### Finding the biaxial strain in the (0001) plane that gives InF3 (R-3c) a chosen density

The target is a density of 4.77 g/cm³ for InF3 (R-3c). A deviation of up to 0.01 g/cm³ is acceptable. We change the biaxial strain in the (0001) plane and calculate with PBEsol in VASP. Keep in mind that only a few settings are available. They are -1.5, -0.75, 0, +0.75 and +1.5 %.

First we try +1.5 %. We obtain 4.66 g/cm³. The current value is too low. Here the physics helps, since stretching a crystal usually lowers its density. The next setting is therefore +0.75 %. It gives 4.70 g/cm³. Draw a straight line through the last two runs. It reaches the target at about −0.56 %. The nearest available setting is −0.75 %, which gives 4.80 g/cm³. A linear estimate from the last two runs points to about −0.30 %. We cannot use that exact value. The closest setting is 0 %, and it gives 4.75 g/cm³. Between −0.75 % and 0 % there are no more settings to try. The target of 4.77 g/cm³ sits between their two results. Both results fall outside the tolerance. We report 0 % as the closest, with 4.75 g/cm³. A straight line through both results meets the target near −0.30 %.